This record follows a search through 12 point defects in crystals that contain aluminium for a maximum gap near the Fermi level of 0.80 eV, within 0.10 eV. Each candidate is calculated in turn with PBE, using the unnamed code.

For each candidate, the distance to the site's neighbours from earlier calculations is as follows.

```
candidate   crystal structure                                                               defect  mean distance to neighbours (Å)
AlB2P3                 Cmc2_1                                           Ge-doped, cell of 72 atoms                           2.3849
Al2In2As3P               Fmm2                                                               10% Hg                           2.6326
AlGaCu2O4               P-3m1                                           Na-doped, cell of 32 atoms                           2.0522
Al4SbAsP2                  Pm                                           Ge-doped, cell of 32 atoms                           2.4588
Al3GaIn2N6               P3m1                                            P-doped, cell of 36 atoms                           2.2892
LaYAl2O6                 Imm2                                           Hg-doped, cell of 40 atoms                           2.2018
AlGa2As3                 Imm2                                           Sn-doped, cell of 30 atoms                           2.6762
AlGaO3                    R-3                                                             12.5% Zn                           2.0667
ScAlIn2N4               P-42m                                           Si-doped, cell of 32 atoms                           1.7991
AlGaInN3                   Cm                                           Pb-doped, cell of 24 atoms                           2.2354
AlAgSe2            I2_12_12_1  Cd-doped, −1.5% biaxial strain in the (100) plane, cell of 32 atoms                           2.7373
Al3GaO6                    Cm                                           Cd-doped, cell of 40 atoms                           2.0907
```

Earlier results for point defects in crystals that contain aluminium show that those with a larger distance to the site's neighbours mostly have a smaller maximum gap near the Fermi level. This guides the choice of the next candidate.

Starting with Cd-doped Al3GaO6, we obtain 3.29 eV.

The value is too high, which points to a larger distance to the site's neighbours. The next choice, Sn-doped AlGa2As3 at 2.6762 Å, yields 0.46 eV.

A linear estimate from the last two results points to a distance to the site's neighbours of about 2.6059 Å. The closest candidate left is Al2In2As3P with 10% Hg, at 2.6326 Å. It gives 0.56 eV.

The value lies below the target. The next candidate, Ge-doped Al4SbAsP2, has a smaller distance to the site's neighbours of 2.4588 Å and yields 0.50 eV.

The rule of thumb fails for Ge-doped Al4SbAsP2, whose result lies further from the target. So the distance to the site's neighbours is not the only thing that counts. We continue the search. Since the value falls short of the target, Ge-doped AlB2P3 was taken next because of its smaller distance to the site's neighbours of 2.3849 Å. The result is 0.84 eV.

That matches the target of 0.80 eV, so this crystal is the one sought.